## Tuning the lattice parameter c of WTe2 (P6_3/mmc) by varying the share of Te replaced by Se

We look for the share of Te replaced by Se that brings the lattice parameter c of WTe2 (P6_3/mmc) to 13.40 Å, with a tolerance of 0.05 Å, using optB86b-vdW calculations in VASP. Calculations can only be run at the following settings: 0, 25, 50, 75 and 100 %.

The first calculation is made at 0 % and gives 14.13 Å. At the extreme setting the value is too high. With no setting further out to try, the search has to continue on the opposite side, and 50 % is the next candidate. Its result is 13.58 Å. A linear estimate from the last two runs puts the target at about 66 %. The nearest setting we can use is 75 %, giving 13.37 Å. As this falls within the tolerance, we stop the search, having made three runs in total.